**Selecting crystals of space group P3m1 by their bulk modulus**

Among 10 crystals of space group P3m1, we searched for one with a bulk modulus of 79 GPa to within 2 GPa. Each candidate was calculated in turn with SevenNet-l3i5+D3(BJ) as implemented in SevenNet 0.13.0.

The following table reports, for each candidate, the mean nearest-neighbour distance obtained in earlier calculations.

```
candidate,mean nearest-neighbour distance (Å)
AlIn3As4,2.576
TiSnSe2S2,2.550
AlIn3N4,2.058
AlIn2As3,2.552
Sn2I3Br,3.118
SnSeS,2.641
HfSn3Se6S2,2.668
AlIn3P4,2.476
Sn3SeS5,2.600
Al4As3P,2.410
```

Among crystals of space group P3m1, a larger mean nearest-neighbour distance mostly goes with a lower bulk modulus, according to earlier results. We use this to guide the search.

For the first candidate, AlIn3P4, the bulk modulus came out as 64 GPa. To raise the result, the next candidate needed a smaller mean nearest-neighbour distance. Al4As3P, with 2.410 Å, gave 79 GPa. It is therefore the crystal that was looked for. The search required two runs.